Suppose we need a density of 12.028 g/cm³, within 0.300 g/cm³, and have 10 crystals that contain chromium to choose from. Using PBE in Quantum ESPRESSO 7.5, we calculate the density of one candidate after another.

Here are the candidates with their known mean atomic mass:

```
candidate            mean atomic mass (u)
CrAu4 (I4/m)                        168.0
CrW2O9 (Cmmm)                        47.0
CrSe (zinc blende)                   65.5
NbCr3N4 (P4/mmm)                     38.1
MnCrSe2 (Imm2)                       66.2
Ca2TiCrO6 (P4/mmm)                   27.6
K2NaCrF6 (Fm-3m)                     26.7
Cr2BiSbO6 (R3)                       53.1
Cr3Ga2Fe3C2 (P-4m2)                  48.7
CrSi (zinc blende)                   40.0
```

Earlier results for crystals that contain chromium show that those with a higher mean atomic mass mostly have a higher density. We use this to guide the choice.

The calculation for K2NaCrF6, the first candidate, gives 2.985 g/cm³. The result is below the target, so we move to a higher mean atomic mass. The crystal MnCrSe2, at 66.2 u, gives 5.854 g/cm³. A straight line through the last two results puts the target at a mean atomic mass of about 151.2 u. Of the crystals left, CrAu4 (168.0 u) comes nearest, and it gives 16.083 g/cm³. The search ends here without a match. From the results so far and the search rule, the crystal we want should have a mean atomic mass between 66.2 u and 168.0 u, but none of the untried candidates falls in that range. The closest result was that of CrAu4, at 16.083 g/cm³.